The mean nearest-neighbour distance across crystals that contain zirconium and a match to the target

To find which of 13 crystals that contain zirconium has a mean nearest-neighbour distance within 0.030 Å of 1.941 Å, I calculated the candidates in turn with PBE, using CP2K. The mean atomic mass is already known for every candidate, and I list it below.

```
candidate,mean atomic mass (u)
Zr3NiSi4 (Pm),55.59
ZrTiN2 (C2/m),41.78
ZrCrN2 (P4/mmm),42.81
ZrTiGe2O8 (I-4m2),34.36
ZrGeO4 (P-42_1m),37.98
Sr2ZrTiO6 (P4/mbm),41.03
ZrWGe2 (Immm),105.08
ZrHfS2O2 (Cmmm),60.97
ZrHf2TiSi4 (Pmm2),76.05
ZrZn3 (P6_3/mmc),71.84
ZrTiO4 (Pmmm),33.85
ZrHfSe4 (Pc),97.60
BaSrZr2O6 (Amm2),50.34
```

Among crystals that contain zirconium, a higher mean atomic mass has mostly gone with a larger mean nearest-neighbour distance in earlier results. I let that steer which candidate to try. The first crystal I calculated was ZrTiGe2O8, which gave 1.822 Å. Too low. Next I took ZrCrN2, whose mean atomic mass is higher (42.81 u), and got 2.205 Å. A linear estimate from the two latest results gives a mean atomic mass near 36.99 u. I picked ZrGeO4, whose mean atomic mass of 37.98 u is closest, and found 1.962 Å. So this one fits, and I did not need to look further.